## Search over strain along [11-20] under uniaxial stress for a target uniaxial stress of TaVCN (P31m)

Calculations with r2SCAN in VASP 6.6.1 were used to find at which strain along [11-20] under uniaxial stress the uniaxial stress of TaVCN (P31m) came to 3.912 GPa, within 0.700 GPa. The calculations could be set up only at the following settings: -1.5, -0.75, +0.75 and +1.5 %.

The search began at +1.5 %, which gave 7.241 GPa. The last value was too high. The next setting, -0.75 %, was taken from the side indicated by the fact that more stretching needs more tensile stress, and the run gave -3.721 GPa. A linear estimate from the last two runs put the target at about +0.82 %, so the next run was at +0.75 %, the closest setting available. It gave 3.650 GPa. The result matched the target of 3.912 GPa within the tolerance, and no further runs were made.

The table below gives the full list of runs described above, ordered as they were made.

| strain (%) | uniaxial stress (GPa) |
|---|---|
| 1.5 | 7.241 |
| -0.75 | -3.721 |
| 0.75 | 3.650 |